### Number of layers required for a target minimum direct gap in ZrSeS (P3m1)

A target minimum direct gap of 1.471 eV, with a tolerance of 0.010 eV, is set for ZrSeS (P3m1). The required number of layers is located by calculations with r2SCAN+D3(BJ) in VASP 6.6.1. Calculations can be carried out at 1, 2, 3 and 5 layers and at no other settings.

The search is started at 5 layers, where 1.376 eV is obtained. The first run was made at one end of the available settings, and its value was too low. Only settings on one side remain, so 3 layers was run next. It gave 1.478 eV. With this, 1.471 eV is reached within the tolerance, and no further setting is tried.